# Pressure as a route to a target lattice parameter c in NiSb (NiAs type)

The aim is to find the pressure at which NiSb (NiAs type) has a lattice parameter c of 4.91 Å, within 0.01 Å. Each run is a PBEsol calculation in Quantum ESPRESSO 7.5. Runs can only be done at 0, 5, 10, 15 and 20 GPa.

The first run, at 0 GPa, gives 5.08 Å. So far the result is too high. It is known that pressure usually shortens the lattice parameters. This points to 5 GPa as the next setting, which gives 5.01 Å. By a linear estimate from the last two runs, the target lies at about 12.1 GPa. The next run uses the nearest setting, 10 GPa, and gives 4.96 Å. A straight line through the last two runs reaches the target at about 15.0 GPa. The nearest available setting is 15 GPa, which gives 4.91 Å. This is within the tolerance. The search is complete.

The table below lists every run described above, in the order in which it was made.

| pressure (GPa) | c (Å) |
|---|---|
| 0 | 5.08 |
| 5 | 5.01 |
| 10 | 4.96 |
| 15 | 4.91 |